This entry tracks a search over biaxial strain in the (110) plane for K2HgO2 (I4/mmm). The target is a band gap of 2.12 eV within 0.01 eV, and each run uses PBE in VASP 6.6.1. No relaxation was part of these runs. The structures had already been relaxed with PBEsol. Only -3, -2, -1 and 0 % are available as settings for the runs.

Run 1, at 0 %, comes out at 2.21 eV. With the starting run at the edge of the range and its value too high, all remaining candidates lie on one side. Result for -1 %: 2.18 eV.

Drawing a straight line through the two latest results puts the target at about -3.0 %, so -3 % is used as the nearest available setting. Result: 2.12 eV. Close enough to 2.12 eV. Done after three runs.